### Screening crystals that contain cadmium by effective electron mass

r2SCAN calculations in VASP, one candidate at a time, are used to find which of 11 crystals that contain cadmium has an effective electron mass of 0.116 mₑ to within 0.009 mₑ. Before the calculations, each structure was relaxed using PBEsol. The table lists the minimum direct gap of each candidate, taken from earlier calculations.

\begin{tabular}{lr}
\hline
candidate & minimum direct gap (eV) \\
\hline
Cd2HgSe2S (Imm2) & 0.58 \\
Cd2HgSe2S (I-4m2) & 0.53 \\
CdPbTeSe (P3m1) & 1.78 \\
Mg2ZnCdS4 (P3m1) & 2.54 \\
Mg2ZnCdTe4 (P3m1) & 1.70 \\
CdTeO4 (Pmn2\_1) & 1.76 \\
Zn2In2CdO6 (R3m) & 0.71 \\
ZnCdGe4O10 (Amm2) & 1.82 \\
Zn3CdSeS3 (R3m) & 2.07 \\
Mg2ZnCdSe4 (P3m1) & 1.85 \\
ScInCdO4 (R3m) & 1.73 \\
\hline
\end{tabular}

The choice of candidates follows a trend seen earlier for crystals that contain cadmium. Those with a larger minimum direct gap mostly have a larger effective electron mass.

The first candidate is CdPbTeSe. Its effective electron mass comes out as 0.350 mₑ. To bring the value down, Cd2HgSe2S (I-4m2) is chosen for its smaller minimum direct gap (0.53 eV). Result: 0.061 mₑ. A linear estimate puts the target at a minimum direct gap of about 0.77 eV. Zn2In2CdO6 comes nearest with 0.71 eV and yields 0.163 mₑ. A straight line through the last two results puts the target at a minimum direct gap of about 0.63 eV. Nearest remaining: Cd2HgSe2S (Imm2) (0.58 eV), which gives 0.065 mₑ. After four runs, no crystal was found. The search rule and the results point to a minimum direct gap from 0.58 eV to 0.71 eV. No remaining candidate lies in that window. Closest so far: Zn2In2CdO6, with 0.163 mₑ.